# Screening of crystals of space group I4/mmm for a target elastic constant C12

We sought, among 12 crystals of space group I4/mmm, a crystal with an elastic constant C12 of 100.83 GPa, within 5.00 GPa. The elastic constant C12 was calculated for one candidate at a time with r2SCAN in the unnamed plane-wave code. Earlier calculations provide the volume per atom for every candidate. These values are collected in the following table.

| candidate | volume per atom (Å³) |
|---|---|
| YSc2InN4 | 12.59 |
| Mg | 22.53 |
| Ba3Zr2O7 | 16.09 |
| V7Cu | 13.04 |
| YSc2InAs4 | 22.48 |
| SrCu2S2 | 17.80 |
| MoSi2 | 13.36 |
| TaNb6 | 18.03 |
| Sc2InN3 | 11.82 |
| Ba2Fe2H2Se2O | 18.95 |
| HfTa2C3 | 11.50 |
| NiCu2Ag | 12.59 |

The choice of the next candidate draws on earlier results for crystals of space group I4/mmm, in which a larger volume per atom was mostly accompanied by a lower elastic constant C12. For SrCu2S2, taken first, the result is 27.16 GPa. The result is under the target, so we moved to YSc2InN4, a crystal with a smaller volume per atom (12.59 Å³). Its value is 104.32 GPa. This crystal meets the requirement, and no further candidates were examined.